Finding a wanted effective electron mass among crystals of space group Cm

Which of 14 crystals of space group Cm reaches an effective electron mass of 0.16 mₑ, within 0.03 mₑ? rev-vdW-DF2 calculations in VASP 6.6.1 test one candidate at a time.

The table lists the minimum direct gap of each candidate, as known from earlier calculations.

<table>
<tr><th>candidate</th><th>minimum direct gap (eV)</th></tr>
<tr><td>In5BiS9</td><td>1.49</td></tr>
<tr><td>In6TeSe2S3</td><td>0.32</td></tr>
<tr><td>Mn2P2Se3S3</td><td>0.81</td></tr>
<tr><td>Sn3Bi6Te11Se</td><td>0.38</td></tr>
<tr><td>Li7AgO4</td><td>2.13</td></tr>
<tr><td>Al2B4PN5</td><td>1.41</td></tr>
<tr><td>Al3PSeS2</td><td>1.62</td></tr>
<tr><td>WMoTe2Se2</td><td>0.97</td></tr>
<tr><td>B3AsN2</td><td>1.37</td></tr>
<tr><td>ZnSn7S8</td><td>0.85</td></tr>
<tr><td>MoTeN3F3</td><td>0.85</td></tr>
<tr><td>In4Se3S</td><td>0.30</td></tr>
<tr><td>Mo4Te4Se3S</td><td>0.97</td></tr>
<tr><td>Na2HfSnO4</td><td>0.61</td></tr>
</table>

For crystals of space group Cm, earlier results suggest that the effective electron mass is mostly larger where the minimum direct gap is larger, so the choice follows the minimum direct gap.

First candidate: Na2HfSnO4, with an effective electron mass of 0.43 mₑ. This is too high. The next candidate should have a smaller minimum direct gap. In4Se3S, at 0.30 eV, gives 0.07 mₑ. The linear estimate from the last two results is a minimum direct gap of about 0.38 eV. The closest remaining candidate is Sn3Bi6Te11Se, at 0.38 eV: 0.12 mₑ. Search closed without a match. The results so far and the search rule place the wanted crystal at a minimum direct gap between 0.38 eV and 0.61 eV, but none of the untried candidates falls in that range. The closest result was that of Sn3Bi6Te11Se, at 0.12 mₑ.